At which biaxial strain in the (0001) plane does the volume per atom of NbCrSiC (R3m) reach 12.049 Å³, within 0.030 Å³? We answer this with PBEsol calculations in VASP 6.6.1. Only the settings -2, -1, 0, +1 and +2 % are available for runs.

At 0 %, the first calculation yields 12.190 Å³. So far the result is too high. We know that stretching a crystal usually gives it more volume. This points to -2 % as the next setting, which gives 11.909 Å³. From the last two runs, a linear estimate gives roughly -1.0 %. The nearest setting is -1 %, with a result of 12.050 Å³. This falls within the tolerance. The search is complete after three runs.